**Screening crystals of space group P6mm for a target density**

We look among 9 crystals of space group P6mm for one with a density of 2.1 g/cm³, within 0.3 g/cm³. The candidates are calculated one after the other with PBE, using VASP. The mean atomic mass is already known for every candidate and is listed in the table below.

```
candidate   mean atomic mass (u)
In3As                      104.8
NaHf3NbBi3                 159.8
Si4F                        26.3
Sr3Si2                      63.8
Na4Cu                       31.1
Sc2NF3                      26.8
TiIn2Te3                   110.1
Be3Te                       38.7
PrTaH2                      81.0
```

Since earlier results for crystals of space group P6mm show the density mostly to be higher when the mean atomic mass is higher, the candidates are chosen with this in mind.

For the first candidate, Be3Te, the density comes out at 3.8 g/cm³. Since the value exceeds the target, the next candidate should have a lower mean atomic mass. This is Sc2NF3, at 26.8 u, which yields 3.8 g/cm³. As the result lies above the target, the next choice is Si4F, with a lower mean atomic mass of 26.3 u. It gives 1.9 g/cm³. This crystal meets the requirement, and the search is complete.